To find the biaxial strain in the (010) plane at which the density of Cu2GeSe3 (Imm2) comes to 5.53 g/cm³, give or take 0.01 g/cm³, I did a series of HSE06 runs in the unnamed plane-wave code. Runs are possible at -1, -0.5, 0, +0.5 and +1 % and at no other settings.

At −1 % the result is 5.60 g/cm³. The result so far is too high. Since stretching a crystal usually lowers its density, I moved to 0 %, which gives 5.53 g/cm³. The target of 5.53 g/cm³ is met within the tolerance, and the search stops.